For YSc2InN4 (Pmm2), the volume per atom depends on the biaxial strain in the (001) plane. Runs with rSCAN in VASP are used to find where it equals 12.886 Å³, within 0.040 Å³. The settings open to calculation are -2, -1, 0, +1 and +2 %.

A first calculation at 0 % gives 12.536 Å³. At this stage the value is too low. Because stretching a crystal usually gives it more volume, the search moves to +1 %. The result is 12.718 Å³. By a linear estimate, the target lies at about +1.9 %. The closest setting we can use is +2 %, which gives 12.909 Å³. The result falls within the tolerance around the target. The search is complete after three runs.